We sought the thickness of a film with (110) faces at which HgZnTe2 (I-42d) had a band gap of 0.981 eV, within 0.020 eV, and answered the question with PBEsol in the unnamed code. Only the settings 6.7, 8.9, 11.1 and 13.4 Å were open to calculation.

The first run, at 8.9 Å, gave 1.141 eV.

As the result lay above the target and the direction was not yet known, a second run was made at 13.4 Å. This gave 0.872 eV.

Because the target fell between the results obtained at 8.9 Å and 13.4 Å, the following run was made at 11.1 Å. It gave 0.972 eV.

This result met the target of 0.981 eV within the tolerance, which ended the search after three runs.